Selecting one of the crystals of three elements by its density

I looked for a crystal among 12 crystals of three elements with a density of 10.04 g/cm³, within 0.30 g/cm³, calculating the density for one candidate at a time with WC in SIESTA.

The table below gives the known mean atomic mass for every candidate.

\begin{tabular}{lr}
\hline
candidate & mean atomic mass (u) \\
\hline
TiTa3C4 (Pmmm) & 79.85 \\
Ca2AuN (Cmcm) & 72.78 \\
GaCu6Sn (P-3m1) & 71.21 \\
Mg2InPd (F-43m) & 67.46 \\
InHO2 (Pmn2\_1) & 36.96 \\
LiMgF3 (cubic perovskite) & 17.65 \\
Pb3SeS2 (P-3m1) & 127.45 \\
Ta3Pt5W2 (P4/mmm) & 188.59 \\
CaLiSn (P-6m2) & 55.24 \\
Ga3As2P (P3m1) & 65.00 \\
La5AlO9 (R3) & 57.70 \\
Hf2VC3 (I4/mmm) & 73.99 \\
\hline
\end{tabular}

To choose among the candidates, I relied on earlier results for crystals of three elements: in these, the density is mostly higher where the mean atomic mass is higher.

The first candidate is CaLiSn, whose density comes out as 3.77 g/cm³. The value is below the target. Moving to a higher mean atomic mass, I calculated Pb3SeS2, whose mean atomic mass is 127.45 u, and found 7.84 g/cm³. Because this is too low, I picked Ta3Pt5W2 next, with a higher mean atomic mass (188.59 u). The calculation yields 20.04 g/cm³. Based on the results so far and the rule that guided the search, the crystal I was looking for should have a mean atomic mass between 127.45 u and 188.59 u. None of the candidates I had not yet tried falls in that range, so I ended the search after three runs. The closest result was that of Pb3SeS2, with 7.84 g/cm³.